## A wanted minimum direct gap and where to find it among crystals that contain germanium

Our task is to find, among 9 crystals that contain germanium, a crystal with a minimum direct gap of 1.8 eV, within 0.1 eV. Each candidate is calculated in turn with HSE03, using VASP. The starting point for these calculations was a set of structures already relaxed with rev-vdW-DF2. The mean atomic mass of each candidate is known beforehand and is listed below.

\begin{tabular}{lr}
\hline
candidate & mean atomic mass (u) \\
\hline
GeSn5O6 (P4mm) & 63.51 \\
GaGe2BiS5 (P3m1) & 64.92 \\
Ge3SnO4 (Pm) & 50.07 \\
ScGe2SbTe5 (P3m1) & 105.55 \\
GeSb2Te2Se2 (R3m) & 104.18 \\
Ge3SnS4 (Pm) & 58.10 \\
Sc2Ge2Te5 (P-3m1) & 97.02 \\
GeBi2Te2Se2 (R3m) & 129.10 \\
Ge3TeSeS (P3m1) & 76.09 \\
\hline
\end{tabular}

Our choice is guided by earlier results for crystals that contain germanium, in which a higher mean atomic mass mostly went along with a smaller minimum direct gap. The first candidate is GeSb2Te2Se2, and the calculation gives a minimum direct gap of 0.6 eV. Since the value is too low, the search turns to a lower mean atomic mass, choosing Ge3SnO4 (50.07 u). It gives 2.2 eV. A linear estimate from the last two results places the target near a mean atomic mass of 63.60 u. Among those left, GeSn5O6 comes closest with 63.51 u, and the calculation gives 1.8 eV. With this result inside the tolerance, we have found the crystal we were looking for.